**Searching films that contain magnesium for a wanted surface energy**

The task is to find, among 13 films that contain magnesium, a crystal whose surface energy is 0.61 J/m² to within 0.04 J/m². The surface energy is computed with SevenNet-0 in SevenNet 0.13.0, one crystal after another.

The mean nearest-neighbour distance of every candidate is already known from previous calculations. The values are collected here:

```
candidate         crystal structure    film  mean nearest-neighbour distance (Å)
Mg3CdO4(010)                   C2/m   6.2 Å                                 2.04
MgAl5(010)                     C2/m   7.3 Å                                 2.77
MgPbSeS(11-20)                P-6m2   9.9 Å                                 2.67
Sr2MgWO6(100)                  I4/m  11.3 Å                                 2.03
MgZn2O3(010)                   Imm2   4.8 Å                                 1.91
MgSiO3(001)                    C2/m   5.5 Å                                 1.70
MgSnPbSe3(11-20)               P3m1   4.1 Å                                 2.71
MgTe(10-10)                wurtzite  15.8 Å                                 2.78
MgTiBi2O6(11-20)                R-3   8.5 Å                                 2.01
MgZn2(10-10)               P6_3/mmc   4.5 Å                                 2.73
La2MgTiO6(010)               P2_1/c   8.4 Å                                 2.03
Mg2CuAgAs2(001)               P-4m2   6.6 Å                                 2.82
Mg5ZnO6(010)                   Cmmm  19.0 Å                                 2.12
```

For films that contain magnesium, earlier results suggest a simple rule: a larger mean nearest-neighbour distance usually means a lower surface energy. We let this rule steer the search. The first calculation, for MgSiO3(001), gives 1.19 J/m². The value exceeds the target, so Mg5ZnO6(010), with a larger mean nearest-neighbour distance of 2.12 Å, comes next and gives 0.83 J/m². The value exceeds the target. Next is MgPbSeS(11-20), with a larger mean nearest-neighbour distance, namely 2.67 Å. The calculation gives 0.31 J/m². The search ends here without a match. From the results so far and the rule we used to guide the search, the crystal we want should have a mean nearest-neighbour distance between 2.12 Å and 2.67 Å, but none of the untried candidates falls in that range. The closest result was that of Mg5ZnO6(010), at 0.83 J/m².